It was to be determined at which biaxial strain in the (010) plane the band gap of Ba2SiO4 (Pnma) comes to 4.935 eV within 0.009 eV. Calculations were performed with VASP 6.6.1 at the PBEsol level. No runs can be carried out except at -1.5, -0.75, 0, +0.75 and +1.5 %.

At -1.5 %, a value of 4.973 eV was obtained in the first run. A value above the target was obtained in the first run, which used a setting at one end of the range. The search is therefore continued on the one remaining side, with -0.75 %. The result is 4.929 eV. The tolerance is met, and the search is concluded with two runs in total. The setting at which exactly 4.935 eV would be obtained is estimated by interpolation at about -0.852 %.